Which of 13 films with (110) faces has an electron affinity of 2.671 eV, within 0.100 eV? The candidates were calculated one at a time with HSE06@PBE in GPAW to answer this. Before these calculations, all structures were relaxed with PBEsol.

For each candidate, the band gap is already known from previous calculations and is shown below.

```
candidate       crystal structure                    film  band gap (eV)
BPC2(110)                       –  11 Å, B at the surface           0.81
ZrGeTe4(110)               Cmc2_1                   3.8 Å           1.82
CsRbCl2(110)               P4/mmm                   6.7 Å           5.77
AgCl(110)               rock salt                   3.9 Å           3.21
Lu2Si2O7(110)                C2/m                  15.8 Å           5.95
Si4SbN3O2(110)                  –  9 Å, Sb at the surface           1.20
MgSiP2(110)                 I-42d                  16.2 Å           1.91
GeO2(110)                  C222_1                  13.2 Å           2.39
CsTlICl(110)                 P4mm                  13.7 Å           3.56
KF(110)                 rock salt                   9.4 Å           6.64
TlBr(110)               rock salt                  13.9 Å           3.05
ZnSe(110)             zinc blende                   4.0 Å           3.41
MgZnO2(110)                     –  8 Å, Zn at the surface           2.98
```

For films with (110) faces, previous results indicate that the electron affinity is mostly smaller when the band gap is larger, and the search made use of this.

The search begins with Si4SbN3O2(110), which gives an electron affinity of 4.135 eV.

To bring the value down, the search moves to a larger band gap and takes TlBr(110) (3.05 eV), which gives 2.716 eV.

The value is close enough to 2.671 eV to identify this crystal as the one sought, after two runs.